At which share of La replaced by Y does the density of LaIO (P4/nmm) reach 5.538 g/cm³, within 0.030 g/cm³? We answer this with PBE+D3(BJ) calculations in VASP 6.6.1. We can only run the calculation at 0, 25, 50, 75 and 100 %. No other settings are available.

Our first calculation is at 0 %. It yields 6.082 g/cm³. The first run used the setting at one end of the range, and its result was too high. Only settings on one side remain. The next run uses 25 % and gives 5.927 g/cm³. The last step went the right way, but not far enough. So we go on to 75 %. It gives 5.652 g/cm³. Fit a straight line to the last two points. It predicts the target at about 96 %. So we try 100 %, which gives 5.522 g/cm³. This meets the target. The search is over after four runs.